### Finding the biaxial strain in the (010) plane that gives SiCO4 (P2_1) a chosen minimum direct gap

At which biaxial strain in the (010) plane does the minimum direct gap of SiCO4 (P2_1) reach 7.293 eV, within 0.010 eV? We answer this with calculations using r2SCAN in VASP. Settings in between cannot be run. The allowed settings are 0, +0.8, +1.6 and +2.4 %.

The first run is at 0 %. It gives 7.362 eV. The first run sits at one end of the available settings. Its value is too high. Settings on one side remain to be tried. Next comes +0.8 %, with a result of 7.288 eV. The value lies within the tolerance. We stop after two runs. The runs can be interpolated. Exactly 7.293 eV then corresponds to about +0.746 %.